The goal is to find the biaxial strain in the (001) plane that brings the density of CsLiSnN2 (P-4m2) to 4.932 g/cm³, with a tolerance of 0.005 g/cm³. Each run is a PBEsol calculation in ABINIT. Keep in mind that runs exist for -0.5, 0, +0.5 and +1 % only.

The first run, at 0 %, gives 5.001 g/cm³. At this point the result is too high, and stretching a crystal usually lowers its density. The search therefore continues with +0.5 %, which yields 4.967 g/cm³.

A straight line through the last two runs reaches the target at about +1.01 %. The nearest available setting is +1 %, which gives 4.934 g/cm³. That meets the target of 4.932 g/cm³ within the tolerance, and the search ends.